The search concerns KYS2 (R-3m) and asks which pressure brings its lattice parameter c to 21.4613 Å, within 0.0200 Å. The answer is obtained from CHGNet 0.3.0+D3(BJ) calculations in the chgnet package. Calculations are available only at 0, 1, 2 and 3 GPa.

The first run, at 0 GPa, gives 21.7582 Å.

Because pressure usually shortens the lattice parameters, a value that is too high points to 2 GPa as the next setting. This run gives 21.4725 Å. The value is thus close enough to the target of 21.4613 Å, and the search concludes.